The search covers 14 crystals of space group P4/mmm and stops at one whose mean nearest-neighbour distance is 3.0562 Å, within 0.0600 Å. Calculations use PET-OMat-S+D3(BJ) in UPET, one candidate per run.

The known mean atomic mass of the candidates is as follows.

```
candidate   mean atomic mass (u)
K4SeS                      44.57
CsNaPb2I6                 133.17
K2NiCl4                    39.81
CsRbPb2Cl6                 84.55
Ba2HfTiO6                  59.70
BaHf2PbO6                  79.75
Ba2ZrPbO6                  66.91
K2MgNiF6                   27.52
CsRbSn2I6                 121.72
Li5PH2                      8.46
HfAl2PbO6                  53.56
Rb2ScAgBr6                 80.32
CsRbSr2I6                 115.50
Rb5PH2                     57.54
```

Earlier results for crystals of space group P4/mmm show that those with a higher mean atomic mass mostly have a larger mean nearest-neighbour distance. The search uses this to choose the next candidate. The first candidate is Ba2ZrPbO6, with a mean nearest-neighbour distance of 2.2867 Å. The result lies below the target. Next is CsRbSr2I6, whose mean atomic mass of 115.50 u is higher, and the calculation gives 3.4401 Å. A straight line through the last two results puts the target at a mean atomic mass of about 99.33 u. Of the remaining candidates, CsRbPb2Cl6 comes nearest, at 84.55 u, and gives 3.0513 Å. The result is close enough to the target, and the search stops at this crystal.